Finding the isotropic strain that gives GaSb (zinc blende) a chosen width of the top valence band

Here the isotropic strain serves as the setting to be tuned. The goal is a width of the top valence band of 4.1 eV for GaSb (zinc blende), within 0.1 eV, as calculated with r2SCAN in the unnamed code. Only the settings -5.43, -2.08, 0 and +0.85 % are accessible in the calculations.

At 0 %, the result is 3.2 eV. The first value falls below the target. A second run at −2.08 % is needed to find the direction, and it gives 3.5 eV. The last two runs suggest, by a linear estimate, a setting of about −6.24 %. The closest available one is −5.43 %. It gives 4.1 eV. This result lies within the tolerance, so the search ends here.